Question: at which share of S replaced by Cl does the lattice parameter b of W3Se2S4 (Cm) reach 3.1950 Å, within 0.0004 Å? Calculations with SevenNet-0+D3(BJ) in SevenNet answer it. The only available settings are 0, 5, 8.33 and 12.5 %.

A first run at 5 % yields 3.1918 Å. This is below the target. With a single run the direction is unclear, so 0 % is tried next: 3.1949 Å. With this result inside the tolerance, the search is complete.